# Finding the biaxial strain in the (010) plane that gives Ni4SiGe3 (Pm) a target mean nearest-neighbour distance

Which biaxial strain in the (010) plane brings the mean nearest-neighbour distance of Ni4SiGe3 (Pm) to 2.349 Å, within 0.001 Å? MACE-MPA-0 calculations in MACE 0.3.16 give the answer. Runs are possible only at -1.5, 0, +1.5 and +3 %.

The first run, at 0 %, gives 2.335 Å.
The value so far is too low. Since stretching a crystal usually moves its atoms apart, the next run uses +3 %, which gives 2.349 Å.
This is within tolerance of the target, so the search ends.